## Selecting crystals of space group Cm by band gap

Among 12 crystals of space group Cm, the one sought has a band gap of 0.608 eV, allowing 0.030 eV. Its band gap is obtained candidate by candidate with rev-vdW-DF2 in VASP. Relaxed structures served as input, obtained beforehand with PBE+D3(BJ).

Each candidate's mean atomic mass, known beforehand, is given in the following table.

| candidate | mean atomic mass (u) |
|---|---|
| ZrMoTe2Se2 | 100 |
| Nb2Br5Cl3 | 69 |
| ZrHf3Se7S | 101 |
| Ga5InTe6 | 102 |
| Ta2BiPS4O4 | 66 |
| Re2Mo2Te3Se2S3 | 100 |
| WMo3S8 | 61 |
| WSeS | 98 |
| Re4Te3Se2S3 | 115 |
| BiSb3Te6 | 134 |
| ReMoSe2S2 | 84 |
| ScSbTe2Se | 100 |

Within crystals of space group Cm, earlier results link a higher mean atomic mass to a smaller band gap in most cases, which guides the choice of candidates.

The first candidate is Ta2BiPS4O4, with a band gap of 2.080 eV. With the result too high, Ga5InTe6 is chosen for its higher mean atomic mass of 102 u. It returns 0.617 eV. With this result, the crystal sought has been found, and the search stops after two runs.